**Adjusting the share of S replaced by Te until W2MoSe3S3 (single layer) has the wanted band gap**

The question is at which share of S replaced by Te the band gap of W2MoSe3S3 (single layer) reaches 1.43 eV, within 0.02 eV. I answer it with PBE calculations in GPAW. Keep in mind that the setup allows 0, 33.3, 66.7 and 100 % and nothing else.

My first run is at 100 %. It gives 1.26 eV. A value below the target came from the very first run, which used an extreme setting. Only the settings on the opposite side are left, and 33.3 % is tried next, giving 1.44 eV. That result is close enough to 1.43 eV, and the search ends after two runs. Interpolating between the results, I estimate exactly 1.43 eV at about 37.0 %.